Screening crystals that contain aluminium by their band gap

Out of 8 crystals that contain aluminium, we look for a crystal whose band gap comes to 2.5 eV, allowing 0.1 eV. Its band gap is computed candidate by candidate with PBEsol in SIESTA. Before the search begins, it helps to recall the mean nearest-neighbour distance of each candidate, which earlier calculations have already provided. These values are given in the following table.

```
candidate   structure  mean nearest-neighbour distance (Å)
AlF3             R-3c                                 1.82
Al5Ga3C2O8         P1                                 1.83
AlGaIn5BP8         Pm                                 2.34
Ti3AlN          Pm-3m                                 2.22
TaAlCuAg         P4mm                                 2.63
Al2InN3        Cmc2_1                                 1.94
HfAlPd2       Heusler                                 2.75
TaNb2AlCo8         Cm                                 2.46
```

The choice of candidates is guided by what earlier results show for crystals that contain aluminium, namely that those with a larger mean nearest-neighbour distance mostly have a smaller band gap.

We start with TaAlCuAg, for which the calculation gives 0.0 eV. That result is too low, so a crystal with a smaller mean nearest-neighbour distance comes next: Ti3AlN, whose mean nearest-neighbour distance is 2.22 Å. It gives 0.0 eV. Because the last value is too low, the next candidate should have a smaller mean nearest-neighbour distance. Al5Ga3C2O8, at 1.83 Å, is chosen and yields 3.4 eV. The linear estimate based on the two most recent results is a mean nearest-neighbour distance of about 1.93 Å. Al2InN3 comes closest among the remaining crystals, at 1.94 Å, and gives 2.3 eV. At this point the search comes to an end without finding the crystal it was after. Both the guiding rule and the earlier results indicate a mean nearest-neighbour distance between 1.83 Å and 1.94 Å, but among the candidates not yet tried there is none whose mean nearest-neighbour distance lies between these bounds. The closest of the computed values was that of Al2InN3, namely 2.3 eV.